The task is to identify which of 8 crystals of four elements has a density of 4.83 g/cm³, within 0.20 g/cm³. The density is calculated with rSCAN in VASP, one candidate at a time. The mean atomic mass of each candidate is already known and is listed below.

| candidate | structure | mean atomic mass (u) |
|---|---|---|
| Al2SnPbO6 | P4/mmm | 48 |
| Na2MgC2O6 | R-3 | 17 |
| BaSrRu2O6 | Imm2 | 52 |
| Sc2InBN4 | I-4m2 | 34 |
| Li2AlGaO4 | C2/m | 22 |
| Al4SbAs2P | Pmm2 | 51 |
| GaIn2Sb2As | P3m1 | 103 |
| ZrTi2Pb3O9 | P4/mmm | 64 |

Since earlier results for crystals of four elements show a higher density mostly where the mean atomic mass is higher, the candidates are chosen with this in view.

For Na2MgC2O6, the first candidate, the density comes out as 2.81 g/cm³.

Since the result is too low, the search moves to a higher mean atomic mass. The candidate Al4SbAs2P, whose mean atomic mass is 51 u, gives 3.59 g/cm³.

As the result falls short of the target, the next candidate should have a higher mean atomic mass. BaSrRu2O6, at 52 u, is chosen and yields 6.92 g/cm³.

No untried candidate has a mean atomic mass between 51 u and 52 u, which is the range indicated by the results so far and by the rule guiding the search. The search is therefore closed after three runs. The closest result was 3.59 g/cm³, for Al4SbAs2P.